Selecting from crystals that contain tellurium by minimum direct gap

Target: a minimum direct gap of 0.492 eV within 0.070 eV, among 10 crystals that contain tellurium. Each candidate is calculated in turn with PBE in FLEUR. Geometries come from a relaxation with r2SCAN. Each candidate with its mean atomic mass, known beforehand:

<table>
<tr><th>candidate</th><th>mean atomic mass (u)</th></tr>
<tr><td>Pb6Te2SeS3 (C2/m)</td><td>139.46</td></tr>
<tr><td>Cd2TeSe (P3m1)</td><td>107.85</td></tr>
<tr><td>Sn4Te2SeS (Pm)</td><td>105.13</td></tr>
<tr><td>HfTeS (R3m)</td><td>112.72</td></tr>
<tr><td>ZnTe (zinc blende)</td><td>96.49</td></tr>
<tr><td>ZrTeH2O6 (R-3)</td><td>31.68</td></tr>
<tr><td>GeTe (rock salt)</td><td>100.11</td></tr>
<tr><td>Y2Te2O (P-6m2)</td><td>89.80</td></tr>
<tr><td>GeTe (R3m)</td><td>100.11</td></tr>
<tr><td>Rb2Te (antifluorite)</td><td>99.51</td></tr>
</table>

The search is guided by earlier results for crystals that contain tellurium: where the mean atomic mass is higher, the minimum direct gap is mostly smaller.

Candidate 1 is Cd2TeSe (P3m1), with a minimum direct gap of 0.161 eV. Since the target is undershot, the next candidate is Rb2Te, whose mean atomic mass is lower at 99.51 u, and it returns 2.110 eV. A straight line through the last two results puts the target at a mean atomic mass of about 106.43 u. Nearest among those left is Sn4Te2SeS (105.13 u), giving 0.839 eV. The results and the search rule point to a mean atomic mass between 105.13 u and 107.85 u. No untried candidate falls inside that range, so the search stops here. The closest was Cd2TeSe (P3m1), at 0.161 eV.